Among 11 crystals that contain gallium, we looked for an effective hole mass of 0.07 mₑ, within 0.01 mₑ. The effective hole mass was computed with PBE in VASP for one candidate at a time.

We list below the band gap of each candidate. The values come from earlier calculations.

```
candidate     structure  band gap (eV)
Al2Ga2AsP3         Fmm2           1.47
AlGa6InP8            Pm           1.30
ScTa2GaO8          Imm2           2.38
Al5GaAs3P3         P31m           1.34
Al4Ga2InAs6P         Cm           0.94
Ga3In2P5          I-4m2           0.92
Al3Ga2InSb6          P1           0.37
Ga2B2PN3             Cm           1.05
Sc3Al4GaN8         R-3m           1.33
Mg3Ga2N4           C2/c           1.39
Al3Ga2As4P          R3m           0.88
```

Earlier results for crystals that contain gallium show that those with a larger band gap mostly have a larger effective hole mass. We used this to guide the choice.

We began with Al3Ga2As4P, which gives 0.18 mₑ.

The result exceeds the target. Al3Ga2InSb6, with its smaller band gap of 0.37 eV, gives 0.08 mₑ.

This is the crystal that was sought.